Calculations with GLLB-SC in GPAW were used to find, among 10 crystals of space group C2, one whose band gap is 3.72 eV, within 0.30 eV. One candidate was calculated at a time. The calculations were done on structures that had previously been relaxed with PBE.

For each candidate, the mean atomic mass, which was known beforehand, is given in the following table.

| candidate | mean atomic mass (u) |
|---|---|
| Si2TeS3 | 46.66 |
| Te5Se | 119.50 |
| Si2SnCO8 | 26.24 |
| HfSi2O6 | 36.74 |
| YInSi2O7 | 33.81 |
| Al2Cu2SbPCl2 | 50.59 |
| TeSe | 103.29 |
| ZrSi2O6 | 27.04 |
| TiSi2O6 | 22.23 |
| Ca2WMoO8 | 40.66 |

The candidates were chosen with the help of earlier results for crystals of space group C2, in which a higher mean atomic mass mostly goes together with a smaller band gap.

A value of 0.59 eV was obtained for Te5Se, the first candidate. Too low a result was obtained, and the next candidate, TeSe, was picked for its lower mean atomic mass of 103.29 u. Its result is 0.84 eV. To bring the result up, Al2Cu2SbPCl2 was taken next, as its mean atomic mass of 50.59 u is lower. It gave 2.53 eV. Too low, so the search moved to a lower mean atomic mass, choosing HfSi2O6 at 36.74 u. It gave 9.11 eV. By a linear estimate through the last two results, the target lies at a mean atomic mass of about 48.09 u. Among the remaining candidates, Si2TeS3 is closest, at 46.66 u, and gave 3.79 eV. The target of 3.72 eV is met within the tolerance, so this crystal is the one that was sought.